We ask at which biaxial strain in the (0001) plane the minimum direct gap of AlIn3O6 (R3) reaches 3.07 eV, within 0.01 eV, and answer this with HSE06@PBE calculations in GPAW 26.7.0. We used structures that had previously been relaxed with PBE. Runs are available at -1.6, -0.8, 0, +0.8 and +1.6 % and at no other settings.

Our first calculation was done at -0.8 %. It yields 3.22 eV. This is too high. We needed a second point to see which direction helps and chose 0 %, which gives 3.15 eV. Following a straight line through the two most recent runs, we expect the target around +0.91 %. At +0.8 %, the nearest available setting, we obtain 3.07 eV. The result falls within the tolerance, so this setting is the one we keep.